### Screening crystals that contain niobium by phonon-limited resistivity at 300 K

The aim is to find, among 11 crystals that contain niobium, a crystal whose phonon-limited resistivity at 300 K comes to 14 μΩ cm within 1 μΩ cm. The phonon-limited resistivity at 300 K of one candidate at a time is calculated with r2SCAN in the unnamed plane-wave code.

The table below shows the Drude plasma energy of every candidate, as known from earlier calculations.

| candidate | structure | Drude plasma energy (eV) |
|---|---|---|
| NbWC2 | P-6m2 | 4.489 |
| Nb2GaC | R-3m | 4.955 |
| TaNbGe | P3m1 | 4.503 |
| ZrNbN2 | P-6m2 | 4.155 |
| NbAu3 | P4/mmm | 6.271 |
| TiNbSi4 | F222 | 4.248 |
| NbB2 | P6/mmm | 8.636 |
| NbVCO | P3m1 | 3.256 |
| TiNbRuMo | F-43m | 5.805 |
| HfNbCN | P3m1 | 3.121 |
| BaNbO3 | cubic perovskite | 4.671 |

Since earlier results for crystals that contain niobium show that those with a higher Drude plasma energy mostly have a lower phonon-limited resistivity at 300 K, the Drude plasma energy served as a guide in choosing the next candidate.

1. The first candidate is NbWC2, which gives 31 μΩ cm.
2. Being above the target, this calls for a higher Drude plasma energy. The next candidate is therefore NbAu3, whose Drude plasma energy of 6.271 eV leads to 14 μΩ cm.

That result matches the target of 14 μΩ cm, so this crystal is the one that was sought.